### Screening crystals of two elements for a target maximum zone-centre phonon frequency without LO shift

Among 13 crystals of two elements, the aim is to find a crystal with a maximum zone-centre phonon frequency without LO shift of 449 cm⁻¹, within 30 cm⁻¹. Each candidate is calculated in turn, using PET-OMat-S+D3(BJ) in UPET. As a starting point, the workflow draws on earlier calculations of the mean nearest-neighbour distance, listed here for every candidate.

| candidate | mean nearest-neighbour distance (Å) |
|---|---|
| HfSe2 (CdI2 type) | 2.6683 |
| Al2O3 (R3m) | 1.8709 |
| Sb2Se3 (R-3m) | 2.8364 |
| MoS2 (R3m) | 2.3972 |
| AlSb (zinc blende) | 2.6648 |
| SiSe2 (rutile) | 2.4081 |
| FeB2 (Pnma) | 1.8257 |
| CaH2 (fluorite) | 2.3196 |
| AlSe (C2/m) | 2.4652 |
| BAs (wurtzite) | 2.0646 |
| NbAs (I4_1md) | 2.6054 |
| In2O3 (Cmc2_1) | 2.1187 |
| GaAs (wurtzite) | 2.4587 |

The choice is guided by earlier results for crystals of two elements, where the maximum zone-centre phonon frequency without LO shift is mostly lower when the mean nearest-neighbour distance is larger.

For SiSe2, the first crystal calculated, the maximum zone-centre phonon frequency without LO shift is 390 cm⁻¹. With the last result too low, CaH2 is chosen next for its smaller mean nearest-neighbour distance of 2.3196 Å. Its calculation gives 987 cm⁻¹. From the last two points, a linear estimate suggests a mean nearest-neighbour distance of roughly 2.3994 Å. The candidate nearest to this is MoS2, with 2.3972 Å, and its result is 452 cm⁻¹. With this value the crystal meets the requirement, and no further candidates need to be calculated.